To find where the volume per atom of GaN (wurtzite) comes to 11.55 Å³, within 0.01 Å³, we vary the strain along [1-100] under uniaxial stress and calculate each setting with Stillinger-Weber in LAMMPS. Each candidate setting must come from this list: -2.4, -1.2, 0, +1.2 and +2.4 %.

At 0 %, the calculation returns 11.48 Å³. So far the result is too low, and physics points the way: stretching a crystal usually gives it more volume. The search therefore tries +2.4 % and obtains 11.61 Å³.

A linear estimate places the target around +1.3 %. We take the nearest setting, +1.2 %, and obtain 11.55 Å³. This result lies close enough to the target of 11.55 Å³, and the search ends after three runs.